Maximum zone-centre phonon frequency without LO shift across a set of crystals that contain nitrogen

Among 11 crystals that contain nitrogen, a crystal with a maximum zone-centre phonon frequency without LO shift within 20.0 cm⁻¹ of 401.2 cm⁻¹ is sought. Each candidate is calculated in turn with PET-OMat-S, using UPET. For each candidate, the mean nearest-neighbour distance from earlier calculations is given in the table.

```
candidate,structure,mean nearest-neighbour distance (Å)
HfTaCN,P3m1,2.270
AlGaPN,Pmm2,2.083
GdN,zinc blende,2.313
LuYSc8Ga2N12,C2/m,2.238
GaCo2NiN,P4/mmm,2.029
Ti2VN3,I4/mmm,2.071
YScN2,C2/m,2.303
Hf3MoN2,Amm2,2.145
HfGeN2,P4/mmm,2.245
Mg4SiSn3N8,P3m1,1.958
Li4BN2Cl,P4/mmm,1.884
```

Earlier results for crystals that contain nitrogen show that those with a larger mean nearest-neighbour distance mostly have a lower maximum zone-centre phonon frequency without LO shift. This trend guides the choice of candidates.

We start with HfGeN2, which gives 502.2 cm⁻¹. Above the target, the search moves to a larger mean nearest-neighbour distance and takes YScN2 (2.303 Å). This gives 593.9 cm⁻¹. The result for YScN2 moved away from the target, against the rule of thumb, so the mean nearest-neighbour distance is not all that counts. The search continues. Being above the target, this calls for a larger mean nearest-neighbour distance. GdN, at 2.313 Å, gives 406.2 cm⁻¹. With a result inside the tolerance, this is the crystal sought, found after three runs.